### Search among crystals that contain lead for a target shear modulus

Search over 12 crystals that contain lead for a shear modulus of 15.44 GPa, to within 2.00 GPa. Calculations: PET-OMAD-S in UPET, one crystal at a time. From previous calculations, the mean nearest-neighbour distance of each candidate is as follows.

```
candidate          mean nearest-neighbour distance (Å)
PbClF (P4/nmm)                                  2.7036
BaPb2 (CdI2 type)                               3.2315
Pd6SnPb (Fm-3m)                                 2.8323
KPb3 (R-3m)                                     3.3429
Ge4PbC3 (P3m1)                                  1.9765
SrPbF4 (P4/mmm)                                 2.5107
SiPb3S8 (R-3m)                                  2.4710
MgPb2SeS2 (P3m1)                                2.8044
SnPbSeS (P3m1)                                  2.8981
LaSnPb2 (P4/mmm)                                3.4238
Pb2TeS (P4/mmm)                                 3.1042
Sc3GaPb (Pm-3m)                                 2.7064
```

Within crystals that contain lead, earlier results suggest that a larger mean nearest-neighbour distance mostly means a lower shear modulus. Candidates picked with that in mind.

Began with Ge4PbC3 and got 56.57 GPa. Since the last result is too high, tried Pb2TeS (a larger mean nearest-neighbour distance, 3.1042 Å) and got 22.80 GPa. A straight line through the last two results puts the target at a mean nearest-neighbour distance of about 3.3500 Å. Nearest of those left is KPb3, at 3.3429 Å, and it gives 8.91 GPa. The last two results, joined by a straight line, meet the target at a mean nearest-neighbour distance of about 3.2307 Å. Of the remaining crystals, BaPb2 (3.2315 Å) is closest. It gives 13.72 GPa. This is the crystal sought (target 15.44 GPa). Search stopped after four runs.